Which strain along [111] under uniaxial stress gives Zn2CuAu (Heusler) a Fermi velocity of 13.672 ×10⁵ m/s? A deviation of up to 0.007 ×10⁵ m/s is accepted. The Fermi velocity is calculated with PBE in Quantum ESPRESSO. The available settings are -2, -1, 0, +1 and +2 %. No others can be computed.

Start at 0 %. This gives 13.635 ×10⁵ m/s. The value is too low. One run cannot tell the direction. We try +1 % next and get 13.569 ×10⁵ m/s. A straight line through the last two runs reaches the target near -0.6 %. The nearest available setting is -1 %, which gives 13.653 ×10⁵ m/s. The last step went the right way, but not far enough. We go further, to -2 %, and get 13.670 ×10⁵ m/s. That is within the tolerance, so no further run is needed. Total: four runs.

All runs described above appear below, in order.

```
strain (%)  mean Fermi velocity (×10⁵ m/s)
0                                   13.635
1                                   13.569
-1                                  13.653
-2                                  13.670
```